We want to find the share of Ga replaced by Al at which Ga3InSbAs3 (Cm) has a formation energy of -0.260 eV/atom, give or take 0.003 eV/atom. To get there, we run PBEsol in the unnamed plane-wave code. We can only run it at 0, 33.3, 66.7 and 100 %, so those are the settings to pick from.

At 100 %, the result is -0.287 eV/atom.
Here the first run already used the outermost setting and landed too low. With only one side left to try, we take 66.7 %, and the result is -0.260 eV/atom.
This result meets the target within the tolerance, and with two runs made, we're finished.